For Y2Br3N (Ibam), the pressure is varied until the volume per atom is within 0.090 Å³ of 24.310 Å³. The runs use SevenNet-l3i5 in SevenNet 0.13.0. Only the following settings can be computed: 0, 1.5, 3 and 4.5 GPa.

The initial run is at 3 GPa. It gives 23.692 Å³. The value so far is too low. Since pressure lowers the volume per atom, the next setting is 0 GPa, which gives 24.985 Å³. A linear estimate based on the last two runs gives roughly 1.6 GPa. The next run uses 1.5 GPa, nearest to that, and yields 24.289 Å³. With this result the target of 24.310 Å³ is met within the tolerance, after three runs in total.